# Identification of a crystal with a specified Young's modulus among crystals of space group R3m

For 10 crystals of space group R3m, the task is to find one whose Young's modulus equals 49 GPa within 5 GPa, by calculating the Young's modulus of single candidates in SevenNet 0.13.0 with SevenNet-0.

The table below lists the mean nearest-neighbour distance of the candidates, as determined in earlier calculations.

| candidate | mean nearest-neighbour distance (Å) |
|---|---|
| NaBiTeSe | 3.07 |
| Ti2FeCoSb2 | 2.53 |
| GaIn6As7 | 2.64 |
| MgZn2CdO4 | 2.02 |
| LuYO2F2 | 2.29 |
| GaAlSb2 | 2.69 |
| Zn2In2CdO6 | 2.07 |
| Si3GeSnC3 | 1.96 |
| Hf4TiCN4 | 2.23 |
| ZnGeAsP | 2.41 |

The choice of candidates is guided by earlier results for crystals of space group R3m, in which a larger mean nearest-neighbour distance mostly goes with a lower Young's modulus.

1. Zn2In2CdO6 was calculated first and yielded 96 GPa.
2. To bring the value down, the search moved to a larger mean nearest-neighbour distance: Hf4TiCN4, with 2.23 Å, gave 285 GPa.
3. The value obtained for Hf4TiCN4 runs counter to the rule of thumb, indicating that the mean nearest-neighbour distance is not all that matters. The search is therefore continued. As the last result is too high, GaAlSb2, with a larger mean nearest-neighbour distance (2.69 Å), was calculated next and gave 45 GPa.

The target of 49 GPa is thereby met within the tolerance, and this crystal is identified as the one sought.